At which share of As replaced by Bi does the shear modulus of LiMgAs (half-Heusler) reach 29 GPa, within 1 GPa? Calculations with PBEsol in VASP 6.6.1 answer this. The choice of setting is limited to 0, 25, 50, 75 and 100 %.

We begin at 25 % and get 33 GPa. This is too high. One run does not show which way to go. So a second run is made at 75 %. It gives 26 GPa.

A linear estimate from the last two runs gives about 54 %. The closest setting we can use is 50 %. The result is 29 GPa. This is within the tolerance of the target value. We stop here after three runs.

The table below lists all runs in the order in which they were made.

```
share replaced (%)  shear modulus (GPa)
25                                   33
75                                   26
50                                   29
```